At which share of Ag replaced by Pd does the volume per atom of Ag5Hg4 (I4/mmm) reach 18.30 Å³, within 0.08 Å³? Calculations with PBEsol in VASP 6.6.1 answer this. Only 0, 20, 60, 80 and 100 % are possible as settings for the runs.

A first run at 0 % gives 18.67 Å³.

The result of the first run, taken at an end of the available settings, is too high. This leaves the settings on one side only. With 60 %, the calculation gives 17.56 Å³.

A straight line through the last two runs reaches the target at about 20 %. The nearest available setting is 20 %, which gives 18.33 Å³.

This is within the tolerance. The search is complete.